**Finding the biaxial strain in the (0001) plane that gives NaLiBrCl (R3m) a chosen density**

The aim is to find the biaxial strain in the (0001) plane at which NaLiBrCl (R3m) has a density of 2.625 g/cm³, to within 0.010 g/cm³. Each trial setting is calculated with PET-OMat-S using UPET. Runs are available at -3, -1.5, 0, +1.5 and +3 % and at no other settings.

At 0 %, the starting point, the calculation yields 2.736 g/cm³. The value obtained so far is too high. Since stretching a crystal usually lowers its density, the next run uses +1.5 %, which gives 2.680 g/cm³. At +3 %, the available setting closest to the linear estimate of +3.0 % from the last two runs, the result is 2.628 g/cm³. This is within the tolerance, so the search is complete.